Selection among crystals of space group C2/m that contain fluorine by density

This search looks for a crystal with a density of 5.85 g/cm³, within 0.10 g/cm³, among 9 crystals of space group C2/m that contain fluorine. Each candidate is calculated separately with r2SCAN as implemented in the unnamed code.

The candidates and their known mean atomic mass are listed below.

```
candidate      mean atomic mass (u)
Na4AlGaNi2F14                    26
RbK5F6                           33
La2SeNF                          78
Rb5KF6                           48
Cs2LiGaH4F2                      38
Na3ClF2                          24
Li2VO2F                          19
ZrIn2F6                          48
Ba6NO3F2                         77
```

Earlier results show that for crystals of space group C2/m that contain fluorine the density is mostly higher when the mean atomic mass is higher. The choice of candidates follows this trend.

Na3ClF2 is calculated first. Its density is 2.55 g/cm³. The result is too low. The next candidate therefore has a higher mean atomic mass: La2SeNF, at 78 u, which gives 5.85 g/cm³. This lies within the tolerance, which identifies this crystal as the one sought.